At which strain along [001] under uniaxial stress does Co6Si5Ge (Pmm2) have a volume per atom of 11.014 Å³, within 0.006 Å³? We answer this question with PBEsol calculations in VASP. Our runs are limited to the settings -2.25, -1.5, -0.75 and 0 %.

The search starts at 0 %, where the result is 11.127 Å³. The current value is too high, and stretching a crystal usually gives it more volume. The next setting is therefore −0.75 %. It returns 11.088 Å³. A linear estimate from the last two points puts the target at about −2.17 %. The closest setting available is −2.25 %, and it yields 11.015 Å³. The search stops here, with three runs in total, because this value matches 11.014 Å³ closely enough.